Using GLLB-SC in GPAW, the effective hole mass was computed candidate by candidate to find, among 9 crystals of space group I4/mmm, one at 0.749 mₑ within 0.060 mₑ. Prior to these calculations, the structures were relaxed with PBEsol.

Prior calculations supplied the minimum direct gap for the candidates, which is tabulated as follows.

| candidate | minimum direct gap (eV) |
|---|---|
| Ba2SnO4 | 5.56 |
| Bi2SO2 | 2.61 |
| Mg2ZnO3 | 5.34 |
| Cs2HgO2 | 4.64 |
| Ca2ZnN2 | 2.51 |
| Ba4As2O | 1.90 |
| Pb3Te2S | 0.72 |
| Mg3Br4F2 | 6.78 |
| Ca4Sb2O | 2.36 |

Earlier results for crystals of space group I4/mmm showed that those with a larger minimum direct gap mostly had a larger effective hole mass. This trend guided the choice of candidates.

First, 0.155 mₑ was obtained for Pb3Te2S. Since the value fell short of the target, the next candidate was chosen with a larger minimum direct gap. The calculation for Bi2SO2 (2.61 eV) yielded 0.770 mₑ. The result met the target of 0.749 mₑ within the tolerance, and this crystal was taken as the one sought.